## Adjusting biaxial strain in the (0001) plane to reach a target strain normal to the plane in MgZn2CdO4 (P3m1)

This search finds the biaxial strain in the (0001) plane that brings the strain normal to the plane of MgZn2CdO4 (P3m1) to 1.403 %, with a tolerance of 0.100 %. All runs were done with MACE-MPA-0 in MACE 0.3.16. Only the settings -1.5, -0.75, +0.75 and +1.5 % can be used here, so any value in between has to be judged from these runs.

A first calculation at +0.75 % returns −0.741 %. The current value is too low, and a crystal that is stretched in a plane usually gets thinner across it. This points to −1.5 % as the next setting. The run gives 1.406 %. This is acceptably close to the target of 1.403 %, so the search is complete. An interpolation between the runs places an exact 1.403 % at about −1.497 %.